Sought: the strain along [1-100] under uniaxial stress at which the minimum direct gap of Sb3AsSe3 (R3m) reaches 1.003 eV, within 0.006 eV. This is answered by calculations with PBE+D3 in PySCF 2.15.1. The geometries used here come from an earlier relaxation with PBE+D3(BJ). Runs can be performed at the following settings only: -2.4, -1.2, 0, +1.2 and +2.4 %.

At 0 %, the first result is 1.056 eV. The value is too high, and the direction to go is not yet clear. A second run at −2.4 % gives 1.004 eV. The target is reached within the tolerance, and the search is stopped.